We look for the biaxial strain in the (010) plane at which AlGa3O6 (Cm) has a volume per atom of 10.17 Å³, within 0.02 Å³, and run PBEsol calculations in VASP 6.6.1 to find it. We can run the calculations only at -2.25, -1.5, -0.75 and 0 %.

At -2.25 %, the first calculation yields 10.02 Å³. With the value too low, we turn to -0.75 %, because stretching a crystal usually gives it more volume. This run gives 10.23 Å³. Fitting a straight line to the last two runs puts the target near -1.18 %. We take -1.5 %, the closest setting, which yields 10.13 Å³. The search ends without a match. The neighbouring settings -1.5 % and -0.75 % bracket 10.17 Å³, yet both results miss the tolerance. -1.5 % comes closest at 10.13 Å³, and linear interpolation between the two puts the target at about -1.20 %.